## Selecting from crystals of space group Pnma by density

Which of 15 crystals of space group Pnma has a density of 8.34 g/cm³, within 0.20 g/cm³? The search answers this by calculating one candidate at a time with SevenNet-0 in SevenNet 0.13.0. The mean atomic mass is known for all candidates. The table lists it.

| candidate | mean atomic mass (u) |
|---|---|
| SnSO5 | 32.97 |
| Y2O3 | 45.16 |
| RhSi | 65.50 |
| ZrRuP | 74.42 |
| CaZrO3 | 35.86 |
| ZnAsS | 57.45 |
| LiVAsO5 | 26.60 |
| NiGe | 65.66 |
| ZrRuSi | 73.46 |
| PdGe | 89.53 |
| CoSi | 43.51 |
| NaCdSb | 85.72 |
| PbF2 | 81.73 |
| CoAs | 66.93 |
| PtGe | 133.86 |

The choice of candidates is guided by earlier results. For crystals of space group Pnma, those with a higher mean atomic mass mostly have a higher density.

1. A first calculation for NiGe yields a density of 7.99 g/cm³.
2. This is below the target. The next crystal is CoAs, whose mean atomic mass of 66.93 u is higher. It gives 8.26 g/cm³.

The tolerance is met. The search ends after two runs.